# The pressure at which ZrAl2PbO6 (I-42m) reaches a chosen lattice parameter c

The target is a lattice parameter c of 7.48 Å for ZrAl2PbO6 (I-42m), with a tolerance of 0.01 Å, and the setting to be varied is the pressure. The calculations are done with PBEsol in Quantum ESPRESSO 7.5. For this question, the available settings are 0, 5, 10, 15 and 20 GPa. Runs at any setting in between cannot be made.

The initial run is made at 0 GPa and gives 7.58 Å. So far the value is too high. Since pressure usually shortens the lattice parameters, the next setting should lie on the side that corrects this, and 5 GPa was chosen. It gave 7.55 Å. A straight line through the last two results reaches the target at about 16.7 GPa. The nearest available setting is 15 GPa, which gives 7.48 Å. This is close enough to the target to end the search, which took three runs in total.